The task is to find, among 8 films with (101) faces, a crystal with an ionisation energy of 7.64 eV. The tolerance is 0.10 eV. The calculations use r2SCAN in the unnamed code, one candidate at a time. For each candidate, earlier calculations provide the mean nearest-neighbour distance. The table collects these values.

| candidate | crystal structure | film | mean nearest-neighbour distance (Å) |
|---|---|---|---|
| BaAlGeF(101) | P4/nmm | 11.6 Å | 2.548 |
| GeO2(101) | rutile | 7.3 Å | 1.777 |
| Ba3Lu2O6(101) | I4/mmm | 12.6 Å | 2.250 |
| CaWO4(101) | I4_1/a | 9.5 Å | 1.875 |
| GdNbO4(101) | I4_1/a | 9.4 Å | 1.936 |
| HfSnO4(101) | I4_1/amd | 9.7 Å | 1.953 |
| SrAlGaS4(101) | P4/nbm | 9.2 Å | 2.313 |
| LaNbO4(101) | I4_1/a | 9.7 Å | 1.947 |

We use a rule from earlier results for films with (101) faces. In these crystals, the ionisation energy mostly falls as the mean nearest-neighbour distance rises. So a larger mean nearest-neighbour distance points to a lower ionisation energy. The search begins with SrAlGaS4(101), which gives 6.26 eV. The value lies below the target. So the next candidate should have a smaller mean nearest-neighbour distance. We take HfSnO4(101), whose mean nearest-neighbour distance is 1.953 Å. The result is 6.64 eV. The result is too low. The search moves to a smaller mean nearest-neighbour distance. The next candidate is CaWO4(101), at 1.875 Å. It yields 6.38 eV. The value for CaWO4(101) went away from the target. This contradicts the rule of thumb. The mean nearest-neighbour distance is only part of the picture. The search goes on from here. Since the result is too low, the next candidate has a smaller mean nearest-neighbour distance. It is GeO2(101), whose mean nearest-neighbour distance is 1.777 Å. The calculation gives 7.60 eV. The value meets the target of 7.64 eV. The search ends with this crystal.